Among 14 crystals of space group P-3m1, the task is to find one with a maximum zone-centre phonon frequency without LO shift of 878.09 cm⁻¹, within 20.00 cm⁻¹. Candidates were run with rVV10 in the unnamed plane-wave code, one by one. For reference, here is the volume per atom of every candidate, taken from previous calculations.

\begin{tabular}{lr}
\hline
candidate & volume per atom (Å³) \\
\hline
CdSb4Te7 & 33.29 \\
ZrSnTe4 & 32.67 \\
ScBN2 & 10.23 \\
GeBi2Sb2Te7 & 33.96 \\
Co2CCl2 & 13.94 \\
ZrSnS4 & 23.34 \\
ZrNb3S8 & 20.57 \\
Al2Cd2Se5 & 25.45 \\
GeSnSe4 & 25.17 \\
CdGe2Cl6 & 25.75 \\
Ga2Ge2O5 & 12.20 \\
V2Pd3S8 & 23.00 \\
Sn3Se2S4 & 24.70 \\
Pb2Bi2Te5 & 36.63 \\
\hline
\end{tabular}

Earlier data on crystals of space group P-3m1 point the way here. Those with a larger volume per atom mostly show a lower maximum zone-centre phonon frequency without LO shift.

First in line is Al2Cd2Se5. Its maximum zone-centre phonon frequency without LO shift is 433.65 cm⁻¹.

Since the value is too low, the next candidate should have a smaller volume per atom. That is ScBN2, at 10.23 Å³, and it yields 886.54 cm⁻¹.

That matches the target of 878.09 cm⁻¹, and the search ends with this crystal.